I searched for the pressure that gives BAs (zinc blende) a minimum direct gap of 3.566 eV, accepting a deviation of 0.010 eV. All runs used GFN1-xTB with tblite 0.8.0. Please keep in mind that only 0, 4, 8, 12 and 16 GPa can be computed. Intermediate settings are not accessible.

At 0 GPa, the calculation gives 3.498 eV. An extreme setting was used first, and the value it produced is too low. The remaining options are all on one side, so the next run is at 4 GPa, with the result 3.572 eV. With the result inside the tolerance, the search stops at this point. For reference, interpolation between the calculated points puts the exact value of 3.566 eV at roughly 3.68 GPa.